Which share of Ga replaced by B brings the mean nearest-neighbour distance of GaP (zinc blende) to a set value

The question is which share of Ga replaced by B gives GaP (zinc blende) a mean nearest-neighbour distance of 1.95 Å, to within 0.02 Å, and it is answered by PBEsol calculations in VASP. Here the available settings are 0, 25, 50, 75 and 100 %, and results exist for no others.

A first calculation at 50 % yields 2.10 Å. The value is above the target, but one run alone does not show the direction, so we try 0 % next and obtain 2.35 Å. Drawing a straight line through the last two results, we expect the target near 80 %. We therefore run at 75 %, the closest available setting, and obtain 2.04 Å. On a straight line through the last two points, the target lies at about 97 %. The closest setting we can use is 100 %, and there the result is 1.96 Å. With this result inside the tolerance, the search is finished.